Among 10 crystals of space group Pmm2 that contain lead we look for a crystal whose shear modulus is 12.43 GPa to within 3.00 GPa. Each candidate is calculated separately with SevenNet-0, using SevenNet 0.13.0. For each candidate, the table lists the formation energy obtained in earlier calculations.

| candidate | formation energy (eV/atom) |
|---|---|
| BaHf2PbO6 | −3.01 |
| CaTi2PbO6 | −2.77 |
| BaSrTiPbO6 | −2.42 |
| ZnHg2PbTe4 | −0.29 |
| BaSn2PbO6 | −1.82 |
| BaZr2PbO6 | −2.86 |
| SiGeSnPb | 0.27 |
| GeSn2Pb | 0.13 |
| SrTi2PbO6 | −2.77 |
| TiSnPb2O6 | −1.88 |

For crystals of space group Pmm2 that contain lead, earlier results suggest that a higher formation energy usually comes with a lower shear modulus, so the choice follows that trend. For CaTi2PbO6, chosen first, the result is 36.63 GPa. The result is above the target. The next candidate should have a higher formation energy, and BaSn2PbO6 (formation energy −1.82 eV/atom) gives 72.40 GPa. Against the rule of thumb, BaSn2PbO6 lies further from the target than the previous candidate. Factors other than the formation energy also play a part. The search continues. A candidate with a higher formation energy should bring the value down. The next one is SiGeSnPb, whose formation energy is 0.27 eV/atom, and it gives 13.20 GPa. This matches the target of 12.43 GPa within the tolerance. The crystal sought has been found.